### A screen of crystals that contain hafnium for a given density of states near the Fermi level

This record asks which of 17 crystals that contain hafnium has a density of states near the Fermi level of 0.30 states/eV per atom, to within 0.03 states/eV per atom. The density of states near the Fermi level is calculated for one candidate at a time with LDA in GPAW. All structures were relaxed with PBEsol in an earlier step, and were not relaxed again for these calculations.

Known values of mean atomic mass for all candidates:

| candidate | mean atomic mass (u) |
|---|---|
| HfTi2CN2 (Imm2) | 52.4 |
| Hf6Ga2Re (P-62m) | 155.2 |
| ZrHfWN3 (P3m1) | 82.6 |
| ZrHf (WC type) | 134.9 |
| HfNbSi2 (Pmmm) | 81.9 |
| HfTiN2 (P-6m2) | 63.6 |
| Hf3SiO4 (Imm2) | 78.4 |
| HfCoAs (half-Heusler) | 104.1 |
| ZrHf3N4 (Cmmm) | 85.3 |
| Hf2AsP (P6_3/mmc) | 115.7 |
| Zr3Hf2Ga (P-6m2) | 116.7 |
| ZrHf2C3 (I4/mmm) | 80.7 |
| Zr3HfN4 (Cmmm) | 63.5 |
| HfSiS4 (Cmmm) | 55.8 |
| HfTaNiSi2 (I-4m2) | 94.9 |
| HfTaSiC (R3m) | 99.9 |
| HfTiSe4 (Cmmm) | 90.4 |

Earlier work on crystals that contain hafnium suggests that their mean atomic masses and densities of states near the Fermi level mostly rise together, a higher mean atomic mass going with a higher density of states near the Fermi level. That guided the selection here. The first candidate is Hf3SiO4, with a density of states near the Fermi level of 0.37 states/eV per atom. To bring the value down, a candidate with a lower mean atomic mass is needed. HfTiN2, whose mean atomic mass is 63.6 u, gives 0.85 states/eV per atom. Against expectation, HfTiN2 took the result away from the target. Clearly more than mean atomic mass is involved. The search proceeds with the remaining candidates. To bring the value down, a candidate with a lower mean atomic mass is needed. HfSiS4, whose mean atomic mass is 55.8 u, gives 0.14 states/eV per atom. With the result too low, the next choice is Zr3HfN4, which has a higher mean atomic mass (63.5 u). The calculation gives 0.32 states/eV per atom. The search ends with this crystal, whose result is within the tolerance.